The task is to find the share of S replaced by Se at which Li3PS4 (I-42m) has a mean nearest-neighbour distance of 2.19 Å, within 0.01 Å. The runs use PBE+D4 in CP2K. The calculations can be done at 0, 25, 50, 75 and 100 % and at no other setting.

At 100 %, the first run gives 2.35 Å.

A value that is too high at an end setting leaves one direction open. The search takes that direction. 75 % gives 2.26 Å.

From the last two runs, a straight line puts the target at about 56 %. At 50 % the value is 2.25 Å.

The value moved toward the target but did not reach it. A run further on, at 0 %, gives 2.19 Å.

The target was 2.19 Å. This result is within the tolerance, so the search ends.